## A target density sought across crystals that contain aluminium

Calculations with WC in GPAW are used to find, among 9 crystals that contain aluminium, one whose density equals 2.3 g/cm³ within 0.1 g/cm³. One candidate is calculated at a time. The following table gives the known mean atomic mass for all candidates.

```
candidate	structure	mean atomic mass (u)
Al2RhIr	P4/mmm	87
AlGa3P4	P-4m2	45
AlBO3	R-3c	17
AlP	NiAs type	29
AlPO4	I-4	20
AlIn3P4	P-43m	62
Al2AsP	P-4m2	40
LiAl3Ag2Te6	P31m	89
AlGaSbAs	R3m	73
```

The search draws on a tendency seen in earlier results for crystals that contain aluminium, where those with a higher mean atomic mass mostly also have a higher density.

The search starts with AlGaSbAs, which gives 4.7 g/cm³.

To bring the result down, a crystal with a lower mean atomic mass is chosen, namely AlGa3P4 at 45 u, and it yields 3.6 g/cm³.

The value is above the target. Next comes a crystal with a lower mean atomic mass: AlP, at 29 u. Its result is 3.0 g/cm³.

As the result exceeds the target, the next candidate should have a lower mean atomic mass. AlPO4, with 20 u, yields 2.1 g/cm³.

The search closes here without a result. According to the results collected and the rule used to guide the search, a crystal meeting the aim would have a mean atomic mass from 20 u to 29 u, and no untried candidate lies in this range. The closest approach, 2.1 g/cm³, belongs to AlPO4.